# A target shear modulus among crystals of space group Amm2 that contain boron

Question: which of 13 crystals of space group Amm2 that contain boron has a shear modulus of 28.9 GPa, within 6.0 GPa? We calculate the shear modulus with PET-OMat-S in UPET, one candidate at a time. Here is the mean nearest-neighbour distance of each candidate, known from earlier calculations:

```
candidate   mean nearest-neighbour distance (Å)
FeCoNi6B4                                2.1187
VWB2                                     2.0595
AlB3P4                                   2.0299
Al3BSbAs2P                               2.2739
AlB3Sb4                                  2.3504
FePdB2                                   1.9815
AlB3N4                                   1.6057
Fe3Co5B4                                 2.1074
Ti3Ga2Cu3B                               2.4042
B4PN3                                    1.6314
GaB3Sb4                                  2.3468
AlB3As4                                  2.1436
Cr2WB3                                   2.0017
```

Earlier results on crystals of space group Amm2 that contain boron link the two properties. Where the mean nearest-neighbour distance is larger, the shear modulus is mostly lower, and this guides which candidate to try.

We start with AlB3P4, which gives 89.0 GPa. Too high. So next a crystal with a larger mean nearest-neighbour distance: Al3BSbAs2P, whose mean nearest-neighbour distance is 2.2739 Å. It gives 46.9 GPa. On a straight line through the last two points, the target needs a mean nearest-neighbour distance of roughly 2.3782 Å. Nearest among those left: Ti3Ga2Cu3B, at 2.4042 Å. It gives 29.5 GPa. This is the crystal that was sought, with a value matching 28.9 GPa.